This study addressed the biaxial strain in the (11-20) plane required for a density of 7.863 g/cm³ in LuGaO3 (P6_3/mmc), within 0.009 g/cm³. The density was calculated with PBE using SIESTA. Only the settings -2.4, -1.6, -0.8 and 0 % were available for the calculations.

At 0 %, the initial run resulted in 7.802 g/cm³.
The result was too low, so the next setting was taken on the side indicated by the relation that stretching a crystal usually lowers its density. −1.6 % was then calculated, giving 7.920 g/cm³.
Drawing a straight line through the last two points gave an estimate of about −0.83 %. The nearest available setting was −0.8 %, which gave 7.862 g/cm³.
With this value within the tolerance, the search ended.